# Locating the pressure at which MgTiO3 (R-3c) reaches a target mean nearest-neighbour distance

Using MACE 0.3.16 with MACE-MPA-0, we locate the pressure at which MgTiO3 (R-3c) reaches a mean nearest-neighbour distance of 1.9705 Å to within 0.0020 Å. The available settings are limited to 0, 3, 6 and 12 GPa.

Our starting point is 0 GPa, with a result of 1.9785 Å. We know that pressure usually brings the atoms closer together. As the present value is too high, the search continues with 3 GPa and obtains 1.9691 Å.

The result meets the target of 1.9705 Å within the tolerance, so the search stops after two runs. Interpolating between the runs, we estimate that exactly 1.9705 Å is reached at about 2.55 GPa.